**Selection of a crystal by net spin moment per atom from crystals that contain iron**

Calculations with vdW-DF-C09 in SIESTA 5.4.2 are made for one candidate at a time, to find which of 11 crystals that contain iron has a net spin moment per atom of 1.145 μB within 0.060 μB. All calculations were performed on structures relaxed with PBEsol.

The table below lists the density of states near the Fermi level of the candidates as known from earlier calculations.

```json
[
  {"candidate": "Ba2NbFeO6", "structure": "P4/mmm", "DOS within 0.2 eV of the Fermi level (states/eV per atom)": 0.3},
  {"candidate": "Fe3CoNi2", "structure": "P3m1", "DOS within 0.2 eV of the Fermi level (states/eV per atom)": 0.9},
  {"candidate": "La2ScFeO6", "structure": "P4/mmm", "DOS within 0.2 eV of the Fermi level (states/eV per atom)": 0.4},
  {"candidate": "Fe4Ni3Pt", "structure": "C2/m", "DOS within 0.2 eV of the Fermi level (states/eV per atom)": 0.6},
  {"candidate": "Fe6NiAg", "structure": "P-6m2", "DOS within 0.2 eV of the Fermi level (states/eV per atom)": 1.5},
  {"candidate": "MnFe4", "structure": "I4/mmm", "DOS within 0.2 eV of the Fermi level (states/eV per atom)": 1.0},
  {"candidate": "LaFeO3", "structure": "cubic perovskite", "DOS within 0.2 eV of the Fermi level (states/eV per atom)": 0.5},
  {"candidate": "FeCoB2", "structure": "Pmc2_1", "DOS within 0.2 eV of the Fermi level (states/eV per atom)": 0.6},
  {"candidate": "FeNi3", "structure": "Cu3Au type", "DOS within 0.2 eV of the Fermi level (states/eV per atom)": 0.7},
  {"candidate": "FeW3", "structure": "R-3m", "DOS within 0.2 eV of the Fermi level (states/eV per atom)": 0.8},
  {"candidate": "Fe4Ni", "structure": "I4/mmm", "DOS within 0.2 eV of the Fermi level (states/eV per atom)": 1.2}
]
```

Earlier results for crystals that contain iron show that a higher density of states near the Fermi level mostly goes with a larger net spin moment per atom. This is used to guide the choice. For Fe6NiAg, taken first, the net spin moment per atom is found to be 1.344 μB. This is too high, so a crystal with a lower density of states near the Fermi level is taken next: Fe4Ni, with 1.2 states/eV per atom. It gives 2.162 μB. Contrary to the rule of thumb, Fe4Ni gives a value further from the target, which shows that the density of states near the Fermi level is not the only factor. The search goes on. As the value is too high, FeNi3 is calculated next, its density of states near the Fermi level being lower at 0.7 states/eV per atom. The result is 1.172 μB. The target is met by this crystal, so no further candidates are examined.